We sought the share of Nb replaced by Ta at which the lattice parameter a of Rb2KNb3O9 (P3m1) reaches 5.690 Å, within 0.002 Å, using HSE06 calculations in the unnamed plane-wave code. Runs are available at 0, 33.3, 66.7 and 100 % and at no other settings.

Starting at 66.7 %, we obtain 5.705 Å. The value is too high. A further run at 0 % was needed to determine the direction of the trend, and gives 5.738 Å.

A straight line through the last two runs reaches the target at about 97 %. The nearest available setting is 100 %, which gives 5.689 Å. This lies within the tolerance, and the search ends here.